The aim is to find, among 10 crystals that contain antimony, a crystal whose mean nearest-neighbour distance is 2.5799 Å within 0.0200 Å. We use PBE+D3(BJ) in CP2K 2026.2 and calculate one candidate at a time. Below, each candidate is shown with its mean atomic mass, which is known beforehand.

```
candidate       structure  mean atomic mass (u)
Ga3InSb2P2           Fmm2                 78.68
Ga2SbAs               R3m                 84.03
InBi2SbS6              Cm                 84.69
Sb2Te2S              P3m1                106.16
Bi5SbTe6             P3m1                161.02
Al4Sb3As             Amm2                 68.52
In4SbAs3            I-42m                100.73
AlGa3In2Sb3As3         Cm                 87.99
GaIn2Sb3             Imm2                110.77
InSbTe2Se             R3m                114.15
```

Among crystals that contain antimony, a higher mean atomic mass has in earlier results mostly gone with a larger mean nearest-neighbour distance, and we use this to pick the next candidate.

The search begins with InSbTe2Se. Its calculated mean nearest-neighbour distance is 2.9369 Å. The result is above the target. Next is Al4Sb3As, with a lower mean atomic mass of 68.52 u, which gives 2.5721 Å. With 2.5721 Å, Al4Sb3As meets the target of 2.5799 Å, after two runs.